TaMoS4 (Cm): finding the biaxial strain in the (100) plane that gives a chosen strain normal to the plane

This section determines the biaxial strain in the (100) plane at which TaMoS4 (Cm) attains a strain normal to the plane of -0.50 %, with a tolerance of 0.05 %. All runs use PBE+D3(BJ) in VASP. The settings open to calculation are -1.5, -0.75, +0.75 and +1.5 %.

We begin at -0.75 %. The result is 0.23 %.

The value so far is too high. It is known that a crystal that is stretched in a plane usually gets thinner across it. The next setting is therefore +1.5 %, on the side this points to. It gives -0.53 %.

With this result the target is met within the tolerance. In total the search took two runs.